Locating a target Young's modulus among crystals of four elements

Calculations with Stillinger-Weber in LAMMPS are made for one candidate at a time, to find which of 8 crystals of four elements has a Young's modulus of 67 GPa within 1 GPa.

For each candidate, the mean nearest-neighbour distance from earlier calculations is shown in the table.

| candidate | mean nearest-neighbour distance (Å) |
|---|---|
| ZnCdHg2Te4 (Pmm2) | 2.7226 |
| ZnCd5Te3Se3 (Cm) | 2.6338 |
| Zn5CdHg2Se8 (Pm) | 2.4815 |
| CdHg3SeS3 (Amm2) | 2.5419 |
| Cd2Hg3Te4Se (Imm2) | 2.7362 |
| Cd6TeSeS4 (C222) | 2.5680 |
| Cd10Te3Se5S2 (Pm) | 2.6157 |
| Hg4TeSeS2 (Cm) | 2.5806 |

Among crystals of four elements, a lower Young's modulus is mostly seen where the mean nearest-neighbour distance is larger, according to earlier results. This guides the selection. For Cd2Hg3Te4Se, taken first, the Young's modulus is found to be 45 GPa. The value lies below the target. The next candidate, Cd10Te3Se5S2, has a smaller mean nearest-neighbour distance (2.6157 Å) and yields 71 GPa. With a straight line through the last two results, the target is placed at a mean nearest-neighbour distance of about 2.6342 Å. Of the candidates left, ZnCd5Te3Se3 is nearest, at 2.6338 Å, and the result is 65 GPa. No crystal was found. To reach 67 GPa, a mean nearest-neighbour distance between 2.6157 Å and 2.6338 Å would be required according to the results and the search rule, and no untried candidate has one. The value for ZnCd5Te3Se3, 65 GPa, came closest.